## Search over biaxial strain in the (001) plane for a chosen in-plane stress of BaSn2PbO6 (Amm2)

For BaSn2PbO6 (Amm2), the biaxial strain in the (001) plane is sought at which the in-plane stress comes to -2.137 GPa (within 0.400 GPa). Calculations with PBE in GPAW were used for this. Calculations can be carried out at -1.6, -0.8, +0.8 and +1.6 % only.

Starting at +1.6 %, the result is 4.092 GPa.

The value so far is too high. Since more stretching needs more tensile stress, the next run uses -0.8 %, which gives -2.247 GPa.

This falls within the tolerance, so the search is complete after two runs.

Interpolating between the runs, a value of exactly -2.137 GPa is estimated at about -0.758 %.